Target: a minimum direct gap of 3.568 eV for LuSc2AlO6 (P-6m2), within 0.008 eV. Calculations with PBEsol in GPAW search over strain along [0001] under uniaxial stress. Runs can be made at -3, -1.5, 0, +1.5 and +3 % and at no other settings.

At +3 %, the result is 3.455 eV. The first run used the extreme setting and gave a value that is too low, so only settings on one side remain. The next is +1.5 %, which gives 3.522 eV. A linear estimate from the last two runs puts the target near +0.5 %. The closest setting, 0 %, yields 3.572 eV. That is close enough to 3.568 eV, within tolerance, so no further run is made.